Here I look among 10 sheets that contain phosphorus for one with an electron affinity of 4.45 eV within 0.05 eV, calculating each candidate in turn with PBEsol in VASP 6.6.1.

I start from the band gaps found in earlier calculations, listed here for each candidate.

\begin{tabular}{lr}
\hline
candidate & band gap (eV) \\
\hline
In2PICl2 & 0.2 \\
Al3P2N & 1.9 \\
PbPTe3 & 1.0 \\
Ga3P2N & 1.2 \\
Si3AsP2 & 1.5 \\
AlGaPBr & 0.4 \\
MnGeP2Se6 & 0.5 \\
B3P2N & 0.8 \\
P2Te2Se & 0.6 \\
BePTe3 & 0.3 \\
\hline
\end{tabular}

Among sheets that contain phosphorus, a larger band gap has mostly gone with a smaller electron affinity in earlier results, and this guides my choice. First I calculate In2PICl2: 5.09 eV. The value is too high, so the next candidate is P2Te2Se, with a larger band gap of 0.6 eV. It yields 3.90 eV. A linear estimate from the last two results gives a band gap of about 0.4 eV. The closest remaining candidate is AlGaPBr (0.4 eV), which yields 4.93 eV. I draw a straight line through the last two results. It meets the target at a band gap near 0.5 eV, so I take MnGeP2Se6, with 0.5 eV, and get 4.44 eV. This crystal is the answer, and I need no further candidates.